Finding the pressure that gives VO2 (P4_2/mnm) a target mean nearest-neighbour distance

Calculations with r2SCAN in the unnamed plane-wave code are used to find out at which pressure the mean nearest-neighbour distance of VO2 (P4_2/mnm) equals 1.906 Å, to within 0.001 Å. Runs are available only at the following settings: 0, 2.5, 5 and 10 GPa.

At 0 GPa, the first calculation gives 1.910 Å. So far the value is too high. It is known that pressure usually brings the atoms closer together, and this points to 2.5 GPa as the next setting. The run there returns 1.906 Å. This value matches 1.906 Å within the tolerance, which ends the search.